**Finding a target minimum optical phonon frequency among crystals with the Heusler structure that contain silver**

Which of 10 crystals with the Heusler structure that contain silver has a minimum optical phonon frequency of 112.2 cm⁻¹, within 2.0 cm⁻¹? We calculate the minimum optical phonon frequency with PBEsol in Quantum ESPRESSO 7.5, one candidate at a time. From earlier calculations, the bulk modulus of each candidate is known:

| candidate | bulk modulus (GPa) |
|---|---|
| HfInAg2 | 125.1 |
| Ca2AgSb | 46.0 |
| TiInAg2 | 120.3 |
| LiAg2Si | 94.5 |
| YInAg2 | 90.4 |
| LiAlAg2 | 87.0 |
| LiAg2Ge | 80.9 |
| Ni2AgSn | 162.0 |
| Mg2AgSb | 57.4 |
| ZrZnAg2 | 126.3 |

For crystals with the Heusler structure that contain silver, a higher bulk modulus mostly means a higher minimum optical phonon frequency. We use this to choose the next candidate. We start with Ni2AgSn. The result is 150.9 cm⁻¹. Too high. We move to a lower bulk modulus and pick TiInAg2, whose bulk modulus is 120.3 GPa. This gives 112.2 cm⁻¹. That matches the target. The search stops here.